Setting the minimum direct gap of GaInF6 (R-3) by way of the thickness of a film with (11-20) faces

We look for the thickness of a film with (11-20) faces that brings the minimum direct gap of GaInF6 (R-3) to 6.84 eV (tolerance 0.03 eV), calculating with HISS in the unnamed code. The structures come from an earlier relaxation with r2SCAN. The available settings are 5.2, 7.8, 10.3 and 12.9 Å, and no others.

The first run, at 12.9 Å, gives 6.73 eV. We started at the end of the range, and the result came out too low. That leaves settings on one side only. Next is 7.8 Å, which gives 6.92 eV. Since the target falls between 7.8 Å and 12.9 Å, we try 10.3 Å, in between, and get 6.84 eV. Close enough to the target of 6.84 eV. The search ends after three runs.